# Searching crystals that contain lead for a target density of states near the Fermi level

The task is to pick out, from 13 crystals that contain lead, one with a density of states near the Fermi level of 0.400 states/eV per atom within 0.010 states/eV per atom. The candidates are calculated singly with LDA in FLEUR. Before these calculations, we relaxed all structures with PBE.

The table gives the known mean atomic mass of each candidate.

| candidate | mean atomic mass (u) |
|---|---|
| AgAuPb4 (I422) | 189 |
| TiNbPb2O6 (P4/mmm) | 65 |
| Al2Pb (Immm) | 87 |
| Y2InPb5 (I4/mmm) | 166 |
| Ag2GePbS4 (C2/m) | 78 |
| YSn2Pb (P4/mmm) | 133 |
| AlAg6Pb (Pmm2) | 110 |
| GePbBiP (R3m) | 130 |
| Cd3Pb (R-3m) | 136 |
| PbBi (P4/mmm) | 208 |
| ZnPb2 (I4/mcm) | 160 |
| Ca4Ag2PbBi (R-3m) | 99 |
| ZrAl2Pb (Pmm2) | 88 |

In earlier results for crystals that contain lead, those with a higher mean atomic mass have tended to show a higher density of states near the Fermi level, and we use that to choose the next candidate.

First up is Ag2GePbS4, with a density of states near the Fermi level of 0.330 states/eV per atom. That is too low, so we moved to a crystal with a higher mean atomic mass: AlAg6Pb, at 110 u. It gives 0.272 states/eV per atom. With AlAg6Pb, the value went the wrong way. So the mean atomic mass is only part of the picture, and we continue. To bring the value up to the target, we chose a crystal with a higher mean atomic mass, namely Y2InPb5 at 166 u. The result is 0.578 states/eV per atom. From the last two points, a straight line suggests a mean atomic mass of about 133 u. We picked YSn2Pb, the closest remaining candidate at 133 u, and got 0.528 states/eV per atom. Too high. Going to a lower mean atomic mass, we tried GePbBiP (130 u) and got 0.399 states/eV per atom. So this is the crystal we were looking for, and the search ends after five runs.